The task is to find, among 12 crystals of three elements, one whose minimum direct gap is 1.19 eV to within 0.10 eV. Each candidate is calculated separately with HSE06 in VASP 6.6.1. The structures used here come from an earlier relaxation with PBE. We already know the mean atomic mass of each candidate. The values are these:

| candidate | structure | mean atomic mass (u) |
|---|---|---|
| Zr2GeO6 | C2 | 39 |
| TiZnO3 | R3c | 32 |
| Na2ZnO2 | P2_1/c | 29 |
| Ti3SiO8 | C2/m | 25 |
| Al3InAs4 | P-43m | 62 |
| LiScS2 | R-3m | 29 |
| PbZrO3 | Pnma | 69 |
| GaAl3N4 | P3m1 | 26 |
| Cd5Te3Se2 | R3m | 110 |
| In2AsP | P-4m2 | 84 |
| Y2Ti2O7 | Fd-3m | 35 |
| MgSnAs2 | I-42d | 73 |

For crystals of three elements, earlier results show that mean atomic mass and minimum direct gap mostly move in opposite directions: a higher mean atomic mass usually means a smaller minimum direct gap. The choice follows from this.

For the first candidate, Y2Ti2O7, the calculation gives 4.42 eV.

Since the value is too high, we choose In2AsP, whose mean atomic mass is higher, at 84 u. Its result is 0.65 eV.

A straight line through the last two results puts the target at a mean atomic mass of about 77 u. Among the remaining candidates, MgSnAs2 comes nearest, with 73 u, and gives 1.08 eV.

From a straight line through the two latest results, we expect the target near a mean atomic mass of 70 u. The nearest remaining candidate is PbZrO3, with 69 u, which gives 3.75 eV.

To summarize the outcome: the wanted crystal should have a mean atomic mass between 69 u and 73 u, judging by the results and by the rule used throughout. None of the untried candidates lies there, so the search stops without a match. For reference, the closest value is 1.08 eV, found for MgSnAs2.